Which share of C replaced by N gives HfC (rock salt) a lattice parameter a of 4.550 Å, within 0.006 Å? Runs with LDA in Quantum ESPRESSO settle it. Calculations can be done at 0, 25, 50, 75 and 100 % and at no other setting.

A run at 0 % yields 4.577 Å. Starting at the extreme setting left a value that is too high. Every remaining setting lies on one side. The next run uses 50 % and gives 4.522 Å. A straight line through the two latest runs points to about 25 %. The run at 25 %, closest to it, gives 4.550 Å. That result is close enough to 4.550 Å. The search stops after three runs.